Using PET-MAD-S 1.6 in UPET, I searched for the pressure at which LiBr (rock salt) has a volume per atom of 17.654 Å³, within 0.100 Å³. The answer has to come from runs at 0, 1.5, 3 and 6 GPa, as I cannot run at any other setting.

At 0 GPa, the first run gives 20.451 Å³. So far the value is too high. Since pressure lowers the volume per atom, I moved to 1.5 GPa, which gives 19.470 Å³. A straight line through the last two runs reaches the target at about 4.3 GPa. The nearest setting available is 3 GPa, which gives 18.700 Å³. A straight line through the two latest runs points to about 5.0 GPa. The nearest available setting is 6 GPa, where I obtained 17.594 Å³. With this result the search is finished, after four runs in total.